# Determination of the biaxial strain in its plane that gives W3MoTeS7 (single layer) the required film height

At which biaxial strain in its plane does W3MoTeS7 (single layer) attain a film height of 3.65 Å, within a tolerance of 0.01 Å? Calculations with r2SCAN in VASP 6.6.1 are used to answer this. The set of admissible settings is restricted to -2.4, -1.2, 0, +1.2 and +2.4 %.

The search begins at +2.4 %, where the result is 3.54 Å. With the first run placed at the limit of the range and its value below the target, the choice of direction is fixed. The workflow proceeds to 0 %, for which the result is 3.61 Å.

From the last two points, a linear estimate puts the target at roughly −1.4 %. Using −1.2 %, the nearest available setting, the calculation gives 3.65 Å. This result is within the tolerance, and the search ends after three runs.

The table below lists each of the runs described above in the sequence in which they were carried out.

```
strain (%)  height (Å)
2.4               3.54
0                 3.61
−1.2              3.65
```